The question is which biaxial strain in the (010) plane gives Ge11Sn5 (Pmm2) an in-plane stress of -0.86 GPa, allowing 0.20 GPa. It is settled by PBEsol calculations in the unnamed plane-wave code. Calculations are available only at the following settings: -1.5, -0.75, +0.75 and +1.5 %.

The search begins at +0.75 %, with a result of 0.86 GPa. So far the result is too high, and more stretching needs more tensile stress. The search therefore moves to -0.75 %, which gives -0.89 GPa. With that, the result lies within the tolerance, and the search stops after two runs.